## Selection of a crystal with a prescribed density from crystals of two elements

Calculations with PET-OMat-S in UPET are used to find, among 10 crystals of two elements, one whose density equals 5.3 g/cm³ within 0.4 g/cm³. One candidate is calculated at a time. For every candidate, the mean atomic mass is available in advance, as shown here.

| candidate | structure | mean atomic mass (u) |
|---|---|---|
| Al3Pt | Cmmm | 69 |
| Ta3Be2 | P4/mbm | 112 |
| CuIr | WC type | 128 |
| Hf3Mn | P4/mmm | 148 |
| Zr2Cd | I4/mmm | 98 |
| CrMo | Cmmm | 74 |
| Ru4Mo3 | R-3m | 99 |
| SiSn | Pm | 73 |
| ZnAg | CsCl type | 87 |
| InH3 | ReO3 type | 29 |

The choice of candidate is guided by earlier results for crystals of two elements: where the mean atomic mass is higher, the density is mostly higher as well.

1. The first candidate is ZnAg, with a density of 8.9 g/cm³.
2. The value is above the target. Next comes a crystal with a lower mean atomic mass: Al3Pt, at 69 u. Its result is 7.4 g/cm³.
3. To bring the result down, a crystal with a lower mean atomic mass is chosen, namely InH3 at 29 u, and it yields 3.4 g/cm³.

The search ended without a match. Taken together, the results so far and the search rule place the wanted crystal at a mean atomic mass between 29 u and 69 u, but none of the untried candidates falls in that range. The closest result was that of InH3, at 3.4 g/cm³.